## Finding among films with (10-10) faces a crystal with a target ionisation energy

We searched among 11 films with (10-10) faces for one with an ionisation energy of 5.77 eV, within 0.06 eV, calculating the ionisation energy of one candidate at a time with LDA in Quantum ESPRESSO. Each candidate's band gap had been calculated earlier. The values were as follows.

```
candidate        crystal structure                     film  band gap (eV)
ZnS(10-10)                wurtzite                   13.0 Å            2.2
InSb(10-10)               wurtzite                    3.9 Å            1.1
Ga3SbAs2(10-10)                  –  10 Å, Sb at the surface            0.2
AlAs(10-10)                      –  14 Å, As at the surface            1.4
CdSe(10-10)               wurtzite                    7.4 Å            1.2
Al4As3N(10-10)                   –   14 Å, N at the surface            0.9
SiGe3(10-10)                P6_3mc         10.2 Å, H-capped            0.7
GaInO3(10-10)             P6_3/mmc                    5.7 Å            1.5
Al4SbAs3(10-10)                  –  14 Å, Sb at the surface            0.6
GaP(10-10)                wurtzite                   13.2 Å            1.2
GaCuO2(10-10)             P6_3/mmc                   12.7 Å            0.9
```

The choice was guided by earlier results for films with (10-10) faces: among them, a larger band gap mostly came with a higher ionisation energy. The first candidate was Ga3SbAs2(10-10), whose ionisation energy came out as 4.30 eV. The last value fell short of the target, so CdSe(10-10), with its larger band gap of 1.2 eV, was calculated next, giving 5.79 eV. This crystal met the target within the tolerance, and the search ended after two runs.